At which biaxial strain in the (001) plane does the strain normal to the plane of NbO (Pm-3m) reach 0.71 %, within 0.07 %? Calculations with PBEsol in the unnamed plane-wave code answer this. Runs could be performed at -2, -1, +1 and +2 % and at no other settings.

To begin with, a run at -1 % gives 0.37 %. The value so far was too low. Since a crystal that is stretched in a plane usually gets thinner across it, the next run moved to -2 %, which gave 0.75 %.

Since this is within the tolerance of the target value, the search was complete after two runs. Between the runs, interpolation gives about -1.89 % as the point where 0.71 % is reached exactly.